Control of the mean nearest-neighbour distance of In3Sb3Te8Se (Cm) by biaxial strain in the (001) plane

The target is a mean nearest-neighbour distance of 2.9484 Å ± 0.0010 Å for In3Sb3Te8Se (Cm). The required biaxial strain in the (001) plane is found from PET-OMat-S+D3(BJ) runs in UPET 0.3.1. Calculations are available only at -1.6, -0.8, 0, +0.8 and +1.6 %.

A first calculation at 0 % yields 2.9338 Å. The current value is too low, and stretching a crystal usually moves its atoms apart. The search therefore moves to +0.8 %, with 2.9411 Å. The last two results, joined by a straight line, meet the target near +1.60 %. At +1.6 %, the closest available setting, the value is 2.9480 Å. With this result within tolerance, the search for 2.9484 Å ends.